Minimum direct gap across crystals that contain germanium: progress toward a match

Which of 10 crystals that contain germanium has a minimum direct gap of 3.337 eV, within 0.200 eV? To answer this, we calculated the minimum direct gap of the candidates one at a time, with SCAN in VASP. The geometries entering these calculations come from an earlier relaxation with r2SCAN. The table below gives the mean atomic mass of each candidate, which was known before the search began.

| candidate | structure | mean atomic mass (u) |
|---|---|---|
| GeO2 | P3_221 | 34.88 |
| Ru4SiGe3 | R3 | 81.28 |
| SiGePbO6 | P2 | 44.88 |
| Sr3HfGeO7 | I4mm | 52.16 |
| Si3Ge2 | Imm2 | 45.90 |
| SiGeO4 | Ima2 | 27.45 |
| BaSrZrGeO6 | F-43m | 48.48 |
| MgGeP2 | I-42d | 39.72 |
| SiGeO4 | Pmma | 27.45 |
| HfGeO4 | P-4m2 | 52.52 |

Within crystals that contain germanium, earlier results show the mean atomic mass and the minimum direct gap moving in opposite directions for the most part, with a higher mean atomic mass mostly meaning a smaller minimum direct gap, and this informed the order of the search.

1. We began with SiGeO4 (Ima2) and obtained a minimum direct gap of 4.887 eV.
2. This is too high, so we turned next to a crystal with a higher mean atomic mass, namely MgGeP2, whose mean atomic mass is 39.72 u. It gave 1.716 eV.
3. A straight line through the last two results puts the target at a mean atomic mass of about 33.45 u. Of the remaining candidates, GeO2 comes nearest with 34.88 u, and it gave 4.007 eV.

After three runs, the search closes without finding the crystal it was looking for. The rule behind the search, applied to the results so far, calls for a mean atomic mass between 34.88 u and 39.72 u, but no candidate that remains untried lies within those bounds. Of the crystals computed, GeO2 came closest, with 4.007 eV.